**Which share of Mg replaced by Zn brings Mg2SiGeN4 (Pc) to the target Young's modulus?**

This part looks for the share of Mg replaced by Zn that gives Mg2SiGeN4 (Pc) a Young's modulus of 264.0 GPa, within 2.0 GPa. All runs use PET-MAD-S 1.6+D3(BJ) in UPET. The workflow supports runs at 0, 25, 50, 75 and 100 % and at no other settings.

To begin with, we calculate at 0 % and get 252.3 GPa. A first run at the outermost setting gave a value that was too low. The only way to go from there is toward the other end, so we tried 25 % next and got 260.5 GPa. That moved in the right direction, though not far enough. The next run is at 75 %, further on, and gives 276.1 GPa. The runs at 25 % and 75 % fall on either side of the target, so we go to 50 % in between and obtain 269.2 GPa. The search ends without a match. Results for 25 % and 50 %, two neighbouring settings, fall on either side of 264.0 GPa, and neither is close enough. The nearest is 25 %, which gave 260.5 GPa. Interpolating linearly between them gives about 35 % for the target.

To keep things easy to follow, all runs are collected below in the order they were done.

| share replaced (%) | Young's modulus (GPa) |
|---|---|
| 0 | 252.3 |
| 25 | 260.5 |
| 75 | 276.1 |
| 50 | 269.2 |